The target is a c-axis Drude plasma energy of 6.69 eV for CoSn (P6/mmm), with a tolerance of 0.03 eV. The setting varied is the strain along [0001] under uniaxial stress. Each run uses PBEsol in the unnamed code. Calculations are available only at -3, -1.5, 0, +1.5 and +3 %.

The search starts at 0 %. The result is 7.00 eV. This value is too high. One run does not show which way to go. A second run is therefore made at +3 %. It gives 6.70 eV. This value is close enough to the target. The search is complete.